Which of 11 crystals of space group I4/m has an effective electron mass of 0.27 mₑ, within 0.02 mₑ? We calculate the effective electron mass with PBE in VASP 6.6.1, one candidate at a time.

The following table gives, for every candidate, the band gap known from earlier calculations.

```
candidate   band gap (eV)
Sr2ZrSnO6           3.840
Li6I3N              2.503
Ca2NbBiO6           2.104
HfPbO3              2.459
Sr2SnPbO6           0.711
Cs2GePbBr6          1.342
HfCd2PbO6           0.628
ZrHfPb2O6           2.214
Sr2MgWO6            2.984
Sr2TiSnO6           2.817
Mg2ZrTiO6           2.518
```

For crystals of space group I4/m, previous results indicate that band gap and effective electron mass mostly rise together, so that a larger band gap points to a larger effective electron mass. This serves as a guide in the search. We take Sr2ZrSnO6 first and obtain an effective electron mass of 0.50 mₑ. This result is too high, so we turn to a crystal with a smaller band gap: Sr2MgWO6, whose band gap is 2.984 eV. It gives 1.24 mₑ. The result for Sr2MgWO6 moves away from the target, against the rule of thumb, so the band gap is not all that counts. We continue the search. Since the result exceeds the target, the next candidate has a smaller band gap. We take HfCd2PbO6 (0.628 eV) and find 0.17 mₑ. A linear estimate from the last two results places the target near a band gap of 0.848 eV. We take Sr2SnPbO6, the closest of those left at 0.711 eV, and obtain 0.27 mₑ. This crystal matches the target 0.27 mₑ and ends the search after four runs.